The question is at which strain along [11-20] under uniaxial stress the mean nearest-neighbour distance of BePbAs2 (R3m) comes to 2.3954 Å, within 0.0007 Å. The runs use PET-OMAD-S in UPET. The choice of setting is limited to -3.6, -2.4, -1.2 and 0 %.

Run 1 is at 0 %. It gives 2.3988 Å. The value is too high. We know that stretching a crystal usually moves its atoms apart. So we move to -2.4 %. The result is 2.3909 Å.

A straight line through the last two runs reaches the target at about -1.0 %. The nearest available setting is -1.2 %. It gives 2.3949 Å. The target 2.3954 Å is met within the tolerance. The search ends here.